This section describes a search among 12 crystals that contain platinum for one whose Young's modulus equals 175.4 GPa, within 9.0 GPa. Each candidate is calculated individually with PBEsol in the unnamed code.

For all candidates, the volume per atom has already been calculated. The values are collected below.

```json
[
  {"candidate": "LiPt7 (Fm-3m)", "volume per atom (Å³)": 14.56},
  {"candidate": "PtSe (P4_2/mmc)", "volume per atom (Å³)": 21.30},
  {"candidate": "CuPtIrRu (P3m1)", "volume per atom (Å³)": 13.66},
  {"candidate": "Al3PtRhRu (P4mm)", "volume per atom (Å³)": 13.47},
  {"candidate": "LuPtBi (half-Heusler)", "volume per atom (Å³)": 23.74},
  {"candidate": "LiPt8 (I4/mmm)", "volume per atom (Å³)": 14.58},
  {"candidate": "Ti2NbPt (Heusler)", "volume per atom (Å³)": 15.51},
  {"candidate": "Ba2SrPt3Sb3 (R32)", "volume per atom (Å³)": 28.03},
  {"candidate": "Ni3PtW (Cm)", "volume per atom (Å³)": 12.28},
  {"candidate": "Al3PtRu2 (P4/mmm)", "volume per atom (Å³)": 13.46},
  {"candidate": "Hf2AlPt2Sb (I-42d)", "volume per atom (Å³)": 20.19},
  {"candidate": "NiPt3As8 (R-3)", "volume per atom (Å³)": 17.28}
]
```

Among crystals that contain platinum, a larger volume per atom has mostly been found together with a lower Young's modulus in earlier results, and the search is directed accordingly.

For Al3PtRhRu, the first crystal considered, the calculation gives 259.1 GPa. Being above the target, this result points to a crystal with a larger volume per atom. NiPt3As8, whose volume per atom is 17.28 Å³, gives 214.6 GPa. The straight line through the two latest results reaches the target at a volume per atom near 20.64 Å³. Hf2AlPt2Sb, whose volume per atom of 20.19 Å³ is the closest among those left, gives 178.0 GPa. This is the crystal that was sought, and the search concludes here.